Finding the biaxial strain in the (001) plane that gives BaSrRu2O6 (Imm2) its wanted mean nearest-neighbour distance

Calculations with PBEsol in Quantum ESPRESSO tell us at which biaxial strain in the (001) plane the mean nearest-neighbour distance of BaSrRu2O6 (Imm2) equals 2.0850 Å within 0.0010 Å. The available runs use -3, -2, -1 and 0 %, and nothing lies in between.

The search begins at -3 %, which gives 2.0783 Å. So far the value is too low. We know that stretching a crystal usually moves its atoms apart. This points to -1 % as the next setting, and it yields 2.0934 Å. The last two runs, joined by a straight line, point to about -2.1 %. At -2 %, the nearest available setting, we find 2.0857 Å. This meets the target of 2.0850 Å within the tolerance, after three runs in total.

All runs from the steps above appear in the table below, in the sequence in which they take place.

| strain (%) | mean nearest-neighbour distance (Å) |
|---|---|
| -3 | 2.0783 |
| -1 | 2.0934 |
| -2 | 2.0857 |